Searching crystals that contain vanadium for a crystal with a given net spin moment per atom

We search 9 crystals that contain vanadium for one with a net spin moment per atom of 0.51 μB, within 0.02 μB, and calculate the net spin moment per atom with PBEsol in VASP 6.6.1 for one candidate at a time.

The following table collects the density of states near the Fermi level of the candidates from earlier calculations.

```
candidate                 DOS within 0.2 eV of the Fermi level (states/eV per atom)
Ba2NbVO6 (P4/mmm)                                                               0.3
Hf2Ti2VN5 (Imm2)                                                                0.5
KVTe2 (R3m)                                                                     1.0
Hf2NbVN4 (C2/m)                                                                 0.4
V2NiPdSi2 (R3m)                                                                 0.8
ScV2AgO6 (I-42m)                                                                0.4
TiVO3 (cubic perovskite)                                                        0.8
La2VZnO6 (P4/mmm)                                                               0.3
NdV2PbO5 (P4/mmm)                                                               1.0
```

The choice follows a trend from earlier results for crystals that contain vanadium: where the density of states near the Fermi level is higher, the net spin moment per atom is mostly larger.

The first candidate is ScV2AgO6, and its net spin moment per atom comes out at 0.19 μB. The result is too low, so we move to a crystal with a higher density of states near the Fermi level: V2NiPdSi2, with 0.8 states/eV per atom. It gives 0.18 μB. V2NiPdSi2 does not follow the rule of thumb: its result moves away from the target. Other factors besides density of states near the Fermi level play a part, and we keep searching. We are below the target and move to a higher density of states near the Fermi level: KVTe2, at 1.0 states/eV per atom, yields 0.50 μB. This crystal is the one the search looks for, so it ends here.